Candidates: 14 crystals of space group I-42m. The elastic constant C11 of each is calculated in turn with MACE-MPA-0+D3(BJ) in MACE 0.3.16 until one reaches 434 GPa within 20 GPa. For each candidate, mean nearest-neighbour distance is already available from earlier calculations:

| candidate | mean nearest-neighbour distance (Å) |
|---|---|
| Cu2HgSiTe4 | 2.5908 |
| Au2HgSiTe4 | 2.6316 |
| Zr2GeSnO8 | 1.9649 |
| CdAg2SiTe4 | 2.6335 |
| AlCd2CuTe4 | 2.6630 |
| KYSi2O6 | 1.9402 |
| Ag2HgSiTe4 | 2.6334 |
| Hf2TiSnO8 | 1.9849 |
| LiMg2AlSe4 | 2.4564 |
| Hf2TiNbO8 | 1.9880 |
| LiAlCd2Te4 | 2.6883 |
| Li2HgSiTe4 | 2.6033 |
| Mg2AlAgSe4 | 2.4676 |
| AlCd2AgTe4 | 2.7005 |

For crystals of space group I-42m, earlier results show that those with a larger mean nearest-neighbour distance mostly have a lower elastic constant C11. The next candidate is chosen on this basis.

The first candidate is AlCd2CuTe4, with an elastic constant C11 of 57 GPa. To raise the value, a crystal with a smaller mean nearest-neighbour distance is taken: Hf2TiNbO8, at 1.9880 Å. Its result is 441 GPa. This crystal is the one sought. The search is complete.